At which biaxial strain in the (0001) plane does InAgO2 (R-3m) reach an elastic constant C12 of 65.4 GPa, within 1.0 GPa? This is determined by calculations with PBEsol in Quantum ESPRESSO. The permitted settings are 0, +1.5, +3 and +4.5 %. No other values can be requested.

At 0 %, the first calculation yields 73.9 GPa.

Result of the first run, at an extreme setting: too high. Settings on one side are therefore excluded, and +1.5 % is run next. It gives 65.7 GPa. That lies within the tolerance, so no further runs are made.